**Looking through crystals that contain iodine for a given Young's modulus**

Among 12 crystals that contain iodine, which one reaches a Young's modulus of 22.3 GPa, to within 2.0 GPa? Candidates are calculated one by one with GFN1-xTB in tblite.

The volume per atom of each candidate is known from earlier calculations and is listed below.

| candidate | structure | volume per atom (Å³) |
|---|---|---|
| Ag3IBr2 | P-3m1 | 26.4 |
| Cu2ICl | Pmc2_1 | 25.1 |
| NaLiAg6I8 | F-43m | 35.7 |
| CuI | zinc blende | 29.7 |
| Cu3I2Br | Cm | 28.0 |
| CuI | wurtzite | 29.7 |
| CuAgHgI4 | P222 | 36.3 |
| LiAg3I4 | C2/m | 28.1 |
| Cu2ICl | R-3m | 20.5 |
| Cu2HgI4 | I-42m | 33.5 |
| Cu3IBr2 | P-3m1 | 21.5 |
| NaAg4I5 | C2/m | 29.2 |

The choice is guided by earlier results for crystals that contain iodine. In these, crystals with a larger volume per atom mostly have a lower Young's modulus. Starting with NaAg4I5, the Young's modulus is 41.9 GPa. That is too high, so the next candidate should have a larger volume per atom: CuAgHgI4, with 36.3 Å³. It gives 22.2 GPa. That matches the target of 22.3 GPa, and the search stops after two runs.